# Finding the biaxial strain in the (001) plane at which Si2GeO6 (C222) reaches a target mean nearest-neighbour distance

Here is how I found the biaxial strain in the (001) plane at which Si2GeO6 (C222) has a mean nearest-neighbour distance of 1.633 Å, to within 0.001 Å. All runs were done with PET-OMAD-S in UPET 0.3.1. Bear in mind that the calculations can be set up at -2, -1, 0, +1 and +2 % and at no other settings.

To begin with I tried 0 %, which gave 1.631 Å. The value so far was too low, and since stretching a crystal usually moves its atoms apart, the next setting had to lie on the side that corrects this. I chose +2 %, which gave 1.636 Å. On a straight line through the previous two points the target falls at about +0.8 %. Taking the nearest setting, +1 %, gave 1.633 Å. Since this lies within the tolerance, the search was complete after three runs.